At which strain along [110] under uniaxial stress does the volume per atom of AlSb (zinc blende) reach 30.29 Å³, within 0.03 Å³? Calculations with PBE in CP2K 2026.2 answer this. The possible settings are -1.6, -0.8, 0, +0.8 and +1.6 %. Values between them were not calculated.

A first calculation at -1.6 % yields 30.04 Å³. The result so far was too low. Since stretching a crystal usually gives it more volume, the next run used 0 %. It gave 30.30 Å³. The value is within the tolerance of the target, so the search stopped.